Among 12 crystals that contain germanium, we look for a density of 9.627 g/cm³, within 0.200 g/cm³. Calculations with PBEsol in the unnamed plane-wave code test the candidates one after another. Known beforehand is the mean atomic mass of each candidate:

| candidate | mean atomic mass (u) |
|---|---|
| SiGe18Pb (Pm) | 77 |
| TiRu2Ge (P4/mmm) | 81 |
| Al3GaGeSb2Te (Cm) | 74 |
| Ni2Ge (P-62m) | 63 |
| Pt2Ru2SiGe (R3m) | 116 |
| ZrWGe2 (P-6m2) | 105 |
| GePb2C (Cm) | 125 |
| Ge3SeS2 (Immm) | 60 |
| SiGe11 (P3m1) | 69 |
| Si2Ge3Sn (P3m1) | 65 |
| Ni2PtRuSi2Ge2 (Pm) | 77 |
| Si5Ge2PbC4 (P3m1) | 45 |

Among crystals that contain germanium, a higher mean atomic mass mostly goes with a higher density. Earlier results show this. We use it to pick the next candidate. First up: SiGe18Pb, with a density of 5.460 g/cm³. Below target, so the search turns to a higher mean atomic mass. Pt2Ru2SiGe has 116 u and gives 12.562 g/cm³. A straight line through the last two results puts the target at a mean atomic mass of about 100 u. Of those left, ZrWGe2 comes nearest, at 105 u. It gives 9.624 g/cm³. That is close enough to 9.627 g/cm³. The search ends after three runs.